## Matching a wanted minimum direct gap within a set of crystals that contain beryllium

The search covered 11 crystals that contain beryllium, and the aim was a minimum direct gap of 2.81 eV, within 0.20 eV. The minimum direct gap was obtained for each candidate in turn with r2SCAN+rVV10 in the unnamed code. Earlier calculations had already given the volume per atom for every candidate. These values are collected below.

```
candidate   structure  volume per atom (Å³)
BeCdTeSe         P3m1                 25.23
La2BeSb2Se      P-6m2                 35.75
BeSO4           F-43m                 14.69
Be3CdO4         I-42m                  8.67
La2BeSb2Te      P-6m2                 38.35
La2BeSb2S       P-6m2                 34.27
Be4Se3O         P-43m                 14.01
MgBe3O4         I-42m                  7.89
Be3HgO4         I-42m                  8.91
CaBe3O4         I-42m                  8.60
Be4S3O          P-43m                 12.17
```

In choosing among the candidates, use was made of earlier results for crystals that contain beryllium: those with a larger volume per atom had mostly shown a smaller minimum direct gap.

1. The first crystal calculated was Be3CdO4. Its minimum direct gap came out at 3.74 eV.
2. The value lay above the target. The next candidate therefore had a larger volume per atom: Be4Se3O, with 14.01 Å³, which gave 2.13 eV.
3. By a linear estimate through the last two results, the target lay at a volume per atom of about 11.75 Å³. Of those not yet calculated, Be4S3O, at 12.17 Å³, came closest. It gave 2.92 eV.

This result met the target of 2.81 eV within the tolerance, so the crystal sought had been identified after three runs.